**A crystal with a chosen substitution energy among point defects in crystals that contain silicon**

Candidates from a set of 13 point defects in crystals that contain silicon are calculated one at a time with MACE-MPA-0 in MACE, until one shows a substitution energy of 5.40 eV within 0.20 eV. We collect the change in volume per atom of the candidates, taken from earlier calculations, in the following table.

```
candidate   crystal structure                      defect  change in volume (%)
ZrSiS                  P4/nmm  Cl-doped, cell of 24 atoms                 1.157
Si7Ge                    Amm2  As-doped, cell of 32 atoms                -0.272
Ru2SiGe                  P2_1  Co-doped, cell of 32 atoms                -1.041
Si3GeSn2N8                 Pm  Bi-doped, cell of 28 atoms                 7.024
MgHfSi2O7                  C2  Cu-doped, cell of 44 atoms                 0.250
Si3GeO8                   R-3  Sb-doped, cell of 24 atoms                 7.587
TiSiO4                   Cmmm   N-doped, cell of 24 atoms                 1.045
Ti7TaSi8                 Pmmm  Mg-doped, cell of 32 atoms                -0.369
TaSi3C4                  P3m1   B-doped, cell of 32 atoms                -2.025
Ca3SiO                   Imma   P-doped, cell of 30 atoms                 5.816
Si3Ge3Sn2                  Cm  Sb-doped, cell of 32 atoms                -0.153
Si7Ge5                     Cm  In-doped, cell of 24 atoms                 2.465
In2Si2O7                Fd-3m  Pb-doped, cell of 44 atoms                 1.709
```

Among point defects in crystals that contain silicon, a larger change in volume per atom mostly goes with a higher substitution energy in earlier results. We use this trend to choose the next candidate.

For B-doped TaSi3C4, the first candidate, we obtain a substitution energy of 1.65 eV. To bring the value up, we select Pb-doped In2Si2O7, whose change in volume per atom of 1.709 % is larger, and obtain 2.50 eV. The value falls short of the target, and we choose P-doped Ca3SiO, whose change in volume per atom is larger at 5.816 %. It gives 5.48 eV. This crystal is the one sought, and the search ends.